Of 13 crystals that contain tin, one is sought whose Debye temperature comes to 212 K, within 10 K. Each candidate is calculated in turn with LDA in CP2K 2026.2. The volume per atom of each candidate is known from earlier calculations and is listed below.

| candidate | volume per atom (Å³) |
|---|---|
| YSn3 (Cu3Au type) | 24.293 |
| SiSn (R-3m) | 25.735 |
| Ge5Sn2C (R3m) | 21.384 |
| GeSnTeSe (Pmm2) | 26.898 |
| Ge2SnTe2Se (P3m1) | 25.915 |
| SnO2 (Pa-3) | 10.773 |
| Sn3P4 (P6_3/m) | 27.864 |
| GeSnTe2 (P4/mmm) | 28.061 |
| SiSn (P-6m2) | 25.797 |
| SnPb3Te3Se (P4/mmm) | 30.421 |
| CdSnSb2 (I-42d) | 33.195 |
| Si4GeSn (I-4m2) | 21.862 |
| Ge2SnS3 (P3m1) | 20.305 |

Among crystals that contain tin, a larger volume per atom has mostly gone with a lower Debye temperature in earlier results, and the search uses this as a guide.

1. The first candidate is SiSn (P-6m2), with a Debye temperature of 335 K.
2. This is too high, so the next candidate has a larger volume per atom: SnPb3Te3Se, at 30.421 Å³. It gives 207 K.

Its result meets the target of 212 K within the tolerance, and the search among the crystals ends.